The search covers 12 crystals of space group P3m1, with the goal of an elastic constant C12 of 62 GPa within 4 GPa. One candidate at a time is calculated with SevenNet-l3i5, run in SevenNet 0.13.0.

Earlier calculations provide the mean nearest-neighbour distance for every candidate. These values are collected in the following table.

```
candidate   mean nearest-neighbour distance (Å)
MgHg2SeS2                                2.5761
ZrHfWN3                                  2.1951
In2CO                                    2.1939
AlCu2Ag                                  2.5463
Hg4SeS3                                  2.6185
MgZn2CdTe4                               2.7344
Si7Ge5                                   2.4008
MgZn2SeS2                                2.3891
Zn4TeSe3                                 2.5105
Ti3V3Si2C4                               2.1553
Al2InAsP2                                2.4485
MgCd2SeS2                                2.5581
```

The search is guided by a trend seen in earlier results for crystals of space group P3m1, where a larger mean nearest-neighbour distance mostly comes with a lower elastic constant C12. The first candidate is MgHg2SeS2, and its elastic constant C12 comes out as 36 GPa. As the result falls short of the target, we turn to a crystal with a smaller mean nearest-neighbour distance, namely Zn4TeSe3 (2.5105 Å), which yields 43 GPa. A straight line through the last two results puts the target at a mean nearest-neighbour distance of about 2.3324 Å. Of the candidates left, MgZn2SeS2 (2.3891 Å) comes nearest, and it gave 46 GPa. To raise the value toward the target, we move to a smaller mean nearest-neighbour distance with ZrHfWN3, whose mean nearest-neighbour distance is 2.1951 Å. Its result is 276 GPa. The closest that any computed crystal came was 46 GPa, for MgZn2SeS2. The earlier results and the search rule suggest that a crystal meeting the target of 62 GPa would have a mean nearest-neighbour distance between 2.1951 Å and 2.3891 Å. As no untried candidate lies between these two values, the search ends at this point with no crystal found.